We search 11 crystals that contain aluminium for a volume per atom of 23.272 Å³ within 0.060 Å³, calculating each candidate separately with GFN1-xTB in tblite. Each candidate comes with a known mean atomic mass, listed below.

```
candidate	structure	mean atomic mass (u)
Al3Ga2In3As2P6	P1	56.3
Al5InP6	P3m1	36.3
Al5SbP4	I-4	38.1
Al3InAs2P2	Pm	50.9
AlGa2InP4	Aem2	50.6
Al2GaIn2P5	Pm	50.8
AlB4P2N3	Cm	17.4
Al2Ga4SbP5	Pm	50.8
AlGa2In2AsP4	Cm	59.5
AlGa2P3	C222	43.2
Al5InAs2P4	P1	43.6
```

This trend holds for crystals that contain aluminium in earlier results: as the mean atomic mass gets higher, the volume per atom mostly gets larger. It guides which candidate comes next. We start with AlGa2In2AsP4, whose volume per atom comes out as 23.465 Å³. Since the value is too high, we move to a lower mean atomic mass and calculate Al3Ga2In3As2P6 (56.3 u), which yields 23.266 Å³. With this result inside the tolerance, the search is complete.